## Target minimum direct gap for MgTiO3 (P4mm): search over the pressure

The aim is to find the pressure at which MgTiO3 (P4mm) has a minimum direct gap of 5.001 eV, to within 0.020 eV. Calculations use G0W0@PBE in ABINIT 10.8.3. Structures were taken from an earlier relaxation with LDA. Runs are possible only at 0, 5, 10 and 15 GPa.

The search begins at 0 GPa, which gives 5.073 eV. The starting setting was at the edge of the range, and its value is too high. So the search can only move one way. Next is 5 GPa, with a result of 5.014 eV. The target is met within the tolerance, and the search is complete.